The in-plane stress of TaNbN2 (P-6) is to be brought to -8.697 GPa, within 2.000 GPa, by choosing the biaxial strain in the (0001) plane. Each run is a PET-MAD-S 1.6 calculation in UPET 0.3.1. The runs are restricted to -3, -1.5, +1.5 and +3 %, and no other settings are available.

Run 1 at -3 %: -19.864 GPa. So far the result is too low, and more stretching needs more tensile stress. This points to -1.5 %, where we obtain -9.710 GPa. That lies within the tolerance, and the search is complete after two runs.